At what biaxial strain in the (11-20) plane is the density of AlGaInP3 (P3m1) equal to 3.66 g/cm³, within 0.01 g/cm³? GFN1-xTB calculations in tblite 0.8.0 give the answer. Runs are possible only at the following settings: 0, +0.75, +1.5 and +2.25 %.

At +2.25 % the result is 3.55 g/cm³. So far the result is too low. Because stretching a crystal usually lowers its density, the search moves to +1.5 %, which gives 3.58 g/cm³.

A straight line through the two latest runs points to about −0.50 %. The run at 0 %, closest to it, gives 3.65 g/cm³. The result lies within the tolerance, so no further run is needed.